We wish to determine the strain along [100] under uniaxial stress for which TaVCN (Pmm2) has a transverse strain of 0.13 %, allowing a tolerance of 0.03 %. Each trial is a calculation with r2SCAN, carried out in VASP. The search is restricted to the settings at which runs can be performed, namely -1.5, -0.75, +0.75 and +1.5 %.

Starting at +0.75 %, we obtain −0.12 %. Because a crystal that is stretched in one direction usually shrinks across it, a result that is too low tells us on which side of the current setting to look. The next run uses −0.75 % and yields 0.13 %. At −0.75 % we obtain 0.13 %, which is within the required tolerance of the target. This concludes the search after two runs.